### The biaxial strain in the (0001) plane at which Nb5MoN6 (P-6m2) reaches a desired strain normal to the plane

We look for the biaxial strain in the (0001) plane that brings the strain normal to the plane of Nb5MoN6 (P-6m2) to 1.08 %, within 0.10 %, using MACE-MPA-0 calculations in MACE 0.3.16. We can compute the crystal only at -1.6, -0.8, +0.8 and +1.6 %.

A first calculation at −0.8 % yields 0.51 %. The current value is too low. It is known that a crystal that is stretched in a plane usually gets thinner across it, so the search shifts to −1.6 % and finds 1.02 %. That meets the target of 1.08 % within the tolerance, so no further runs are needed.